Goal: find the biaxial strain in its plane at which the mean nearest-neighbour distance of Sn4Te2SeS5 (single layer) equals 2.6148 Å to within 0.0008 Å. Method: LDA calculations in CP2K 2026.2. The available settings are -0.5, 0, +0.5 and +1 %. Values between them cannot be run.

At 0 %, the first run gives 2.6194 Å. The next run uses -0.5 % and gives 2.6144 Å. This choice follows from two facts: the value so far is too high, and stretching a crystal usually moves its atoms apart. This is within the tolerance, so the search ends.